The task is to find the strain along [1-100] under uniaxial stress at which the volume per atom of ZnO (wurtzite) reaches 11.689 Å³, within 0.006 Å³, using PBE+U calculations in VASP 6.6.1. Runs are possible at -1.6, -0.8, 0, +0.8 and +1.6 % only, so the answer has to be one of these settings.

Starting at 0 %, the calculation gives 11.719 Å³.

So far the result is too high, and because stretching a crystal usually gives it more volume, the search moves to −1.6 %. There the calculation gives 11.656 Å³.

From a linear estimate through the last two runs, the target lies near −0.76 %, so the next run is at −0.8 %, the closest setting available. It gives 11.687 Å³.

That result lies close enough to 11.689 Å³, so no further run is needed.

All runs described above are listed below in the order in which they were made.

| strain (%) | volume per atom (Å³) |
|---|---|
| 0 | 11.719 |
| −1.6 | 11.656 |
| −0.8 | 11.687 |